### Searching among crystals that contain tellurium for a set value of band gap

Among 15 crystals that contain tellurium, which one has a band gap of 1.2 eV? The tolerance is 0.1 eV. Candidates are calculated one after another with revPBE in GPAW. The geometries used here come from an earlier relaxation with PBEsol.

Below, the candidates are listed with their known mean atomic mass.

```json
[
  {"candidate": "Mg2HgTe2Se", "structure": "P3m1", "mean atomic mass (u)": 97},
  {"candidate": "Li2TeO4", "structure": "Cmcm", "mean atomic mass (u)": 29},
  {"candidate": "Zn4Te3Se", "structure": "P-43m", "mean atomic mass (u)": 90},
  {"candidate": "Hg8Te7S", "structure": "Pmmm", "mean atomic mass (u)": 158},
  {"candidate": "Ta2NbTe6", "structure": "C2/m", "mean atomic mass (u)": 136},
  {"candidate": "Zn2Cd4Te5Se", "structure": "Pmm2", "mean atomic mass (u)": 108},
  {"candidate": "CaY2Te4", "structure": "P2/m", "mean atomic mass (u)": 104},
  {"candidate": "BaTeO4", "structure": "I4_1/a", "mean atomic mass (u)": 55},
  {"candidate": "Cd4TeSe2S", "structure": "Pmm2", "mean atomic mass (u)": 96},
  {"candidate": "Ba2WTeO8", "structure": "I-4", "mean atomic mass (u)": 60},
  {"candidate": "TaNbVTe6", "structure": "Cm", "mean atomic mass (u)": 121},
  {"candidate": "Cd8Te3Se5", "structure": "P3m1", "mean atomic mass (u)": 105},
  {"candidate": "AuSbTe2", "structure": "P3m1", "mean atomic mass (u)": 143},
  {"candidate": "Cd3Hg3Te5Se", "structure": "Cm", "mean atomic mass (u)": 138},
  {"candidate": "Cd6TeSe4S", "structure": "Cm", "mean atomic mass (u)": 96}
]
```

Among crystals that contain tellurium, a higher mean atomic mass mostly goes with a smaller band gap. The search uses this rule to choose the next candidate. The calculation for Ta2NbTe6 comes first. It yields 0.0 eV. This is too low. A crystal with a lower mean atomic mass is next: Cd4TeSe2S, with 96 u. It gives 0.6 eV. From a linear estimate through the last two points, the target lies at a mean atomic mass of about 56 u. BaTeO4, at 55 u, comes closest and returns 2.7 eV. The target is estimated at a mean atomic mass of about 84 u by a straight line through the last two points, and Zn4Te3Se, with 90 u, is the closest remaining choice. It gives 1.3 eV. This crystal fulfils the target of 1.2 eV. The search is complete.